Using LDA in Elk, we look through 8 crystals that contain boron one by one for a minimum direct gap of 0.50 eV, within 0.10 eV. The geometries used here come from an earlier relaxation with PBEsol.

The following table lists the candidates together with their mean atomic mass, known beforehand.

| candidate | mean atomic mass (u) |
|---|---|
| HfBN2Cl (I-4m2) | 50.55 |
| GaBSbP (P3m1) | 58.32 |
| BAs (zinc blende) | 42.87 |
| Al2BP3 (P3m1) | 26.28 |
| InBSbP (P3m1) | 69.59 |
| GaBP2 (P-4m2) | 35.62 |
| InB3N4 (P-43m) | 25.41 |
| AlBN2 (P3m1) | 16.45 |

Among crystals that contain boron, a higher mean atomic mass has mostly gone with a smaller minimum direct gap in earlier results. We use this to choose the next candidate. We start with HfBN2Cl, which gives 3.10 eV. Too high, then, so we look for a higher mean atomic mass and pick InBSbP (69.59 u). The result is 0.48 eV. This is the crystal we were looking for, so the search ends here.